**Tuning the band gap of InAgBr2 (P-3m1) by biaxial strain in the (0001) plane**

The question is at which biaxial strain in the (0001) plane the band gap of InAgBr2 (P-3m1) reaches 1.34 eV, within 0.01 eV. Calculations with optB88-vdW in SIESTA answer it. The permitted settings are 0, +1.5, +3 and +4.5 %. Runs at other settings are not possible.

A first calculation at 0 % yields 1.49 eV. The first setting tried was the outermost one available. The value it produced was too high. Only one direction is left open. The next run uses +3 % and returns 1.38 eV. By a linear estimate, the target lies near +4.1 %. The next run uses +4.5 %, which is nearest. It gives 1.34 eV. This value counts as a match for the target of 1.34 eV. The search ends here.